Target: a mean nearest-neighbour distance of 1.8646 Å for SiC (P3m1), within 0.0007 Å. To get there, the strain along [11-20] under uniaxial stress is changed and each run is calculated in LAMMPS with Tersoff. Runs can be done only at -1.6, -0.8, 0, +0.8 and +1.6 %.

At 0 % the result is 1.8711 Å. So far the value is too high. Known from physics: stretching a crystal usually moves its atoms apart. Next run uses -1.6 % and gives 1.8588 Å. Straight-line estimate: -0.85 %. The run at -0.8 %, nearest to it, yields 1.8648 Å. That is within the tolerance of the target, so the search stops here.